**The density of crystals that contain platinum: a screening for a specified value**

Calculations with PET-OMAD-S in UPET are used to find which of 11 crystals that contain platinum has a density of 6.525 g/cm³ to within 0.100 g/cm³, treating one candidate at a time. For all candidates, the mean atomic mass is available beforehand, as listed below.

| candidate | structure | mean atomic mass (u) |
|---|---|---|
| PdPtSiGe | Cm | 100.55 |
| PtRu3 | Cu3Au type | 124.57 |
| Ti3PtSi4 | Pm | 56.38 |
| Zn3Ga2Pt3 | Pmm2 | 115.10 |
| NiPtGe2 | Pmn2_1 | 99.76 |
| Zn3Pt3SiSn | Amm2 | 116.02 |
| PtIrSi2 | P2_1/m | 110.87 |
| Pt2Bi3As | P2_1 | 182.00 |
| TiPd2PtGe2 | P2/m | 100.17 |
| Nb6GaPt | Pm-3 | 102.78 |
| InPt2As | Pmn2_1 | 144.98 |

In earlier results for crystals that contain platinum, the densities and mean atomic masses mostly rise together: a higher mean atomic mass goes with a higher density. The search draws on this.

The first crystal taken up is PtRu3, and its density is found to be 15.094 g/cm³.

As the value is too high, a candidate with a lower mean atomic mass is selected, namely Ti3PtSi4, with 56.38 u. Its result is 6.487 g/cm³.

The result matches the target of 6.525 g/cm³ within the tolerance, so this crystal is the one sought, found after two runs.